Among 10 crystals of two elements, a crystal with a mean nearest-neighbour distance of 1.996 Å, to within 0.040 Å, was sought. Candidates were calculated one after another with r2SCAN, using the unnamed code. For all candidates, the mean atomic mass was available beforehand. The values are listed below.

| candidate | mean atomic mass (u) |
|---|---|
| LiH (rock salt) | 3.97 |
| VZn3 (Fmmm) | 61.77 |
| WMo3 (P4/mmm) | 117.92 |
| SiO2 (C2) | 20.03 |
| W3Mo (R-3m) | 161.87 |
| Y3Au4 (R-3) | 150.66 |
| NiGe (P6/mmm) | 65.66 |
| ZrTa4 (I4/m) | 163.00 |
| Ge3Sb4 (P6_3/m) | 100.70 |
| GeC (zinc blende) | 42.32 |

In earlier results for crystals of two elements, crystals whose mean atomic mass was higher mostly also had a larger mean nearest-neighbour distance. Candidates were chosen with this in mind.

The first candidate was VZn3, whose mean nearest-neighbour distance came out as 2.638 Å. Being too high, the result led to the choice of LiH, a crystal with a lower mean atomic mass of 3.97 u, which yielded 2.003 Å. This crystal satisfied the requirement of 1.996 Å, and the search closed after two runs.